## Searching films that contain tellurium for a given surface energy

We search 12 films that contain tellurium for a surface energy of 0.34 J/m², within 0.01 J/m², calculating one candidate after another with PET-OMat-S in UPET 0.3.1.

Here is the mean nearest-neighbour distance of each candidate, as found in earlier calculations.

| candidate | crystal structure | film | mean nearest-neighbour distance (Å) |
|---|---|---|---|
| Sn2TeSe(11-20) | R-3m | 4.3 Å | 2.8331 |
| ZnCdTe2(11-20) | R3m | 4.5 Å | 2.6555 |
| LiInTe2(110) | I-42d | 13.8 Å | 2.7641 |
| MgZn4Te5(11-20) | R3m | 8.7 Å | 2.6452 |
| ZnCdTeSe(11-20) | R3m | 4.3 Å | 2.5171 |
| Fe2TeO6(001) | P4_2/mnm | 9.0 Å | 1.9409 |
| LiGaTe2(11-20) | R3m | 8.7 Å | 2.5991 |
| Ge2TeS(010) | Cm | 4.0 Å | 2.5160 |
| PtTe2(10-10) | CdI2 type | 3.5 Å | 2.6485 |
| CdSiTeC(11-20) | R3m | 3.9 Å | 2.0465 |
| InCuTe2(110) | I-42d | 6.6 Å | 2.6078 |
| ZnFeTe2(11-20) | P-3m1 | 4.2 Å | 2.6502 |

Earlier results for films that contain tellurium show that those with a larger mean nearest-neighbour distance mostly have a lower surface energy. We use this to choose the next candidate.

We start with ZnCdTeSe(11-20): 0.19 J/m².

Since that is too low, we choose Ge2TeS(010), with a smaller mean nearest-neighbour distance of 2.5160 Å, and obtain 0.18 J/m².

Against the rule of thumb, Ge2TeS(010) landed further from the target. The mean nearest-neighbour distance clearly is not the whole story, so we keep going. Since that is too low, we choose CdSiTeC(11-20), with a smaller mean nearest-neighbour distance of 2.0465 Å, and obtain 0.34 J/m².

The search stops with this crystal, since it is the one we were looking for.